**Tuning HgTe (zinc blende) to a wanted lattice parameter a by varying the share of Te replaced by I**

We want the share of Te replaced by I at which HgTe (zinc blende) has a lattice parameter a of 6.5118 Å, give or take 0.0080 Å. The runs below use r2SCAN+D3(BJ)+SOC in the unnamed code. You can't pick an arbitrary value here. Runs are possible only at 0, 6.25, 12.5 and 25 %.

I started at 12.5 %, which gives 6.5872 Å. Too high, but a single run doesn't show the trend. A second run at 25 % gives 6.6795 Å.

A straight line through the last two runs reaches the target at about 2.3 %. The nearest available setting is 0 %, which gives 6.5095 Å. That meets the target within the tolerance, and the search ends here.